This problem asks for the pressure that brings the lattice parameter c of HfTiO4 (I-4m2) to 9.832 Å, within 0.020 Å. Each run is a PBE calculation in VASP 6.6.1. Calculations can be carried out only at the following settings: 0, 5, 10 and 15 GPa.

The first run, at 0 GPa, gives 10.149 Å. The current value is too high. It is known that pressure usually shortens the lattice parameters, so the search continues with 5 GPa, which yields 9.992 Å. A straight line through the last two runs reaches the target at about 10.1 GPa. The nearest available setting is 10 GPa, which gives 9.834 Å. This is within the tolerance, and the search ends here.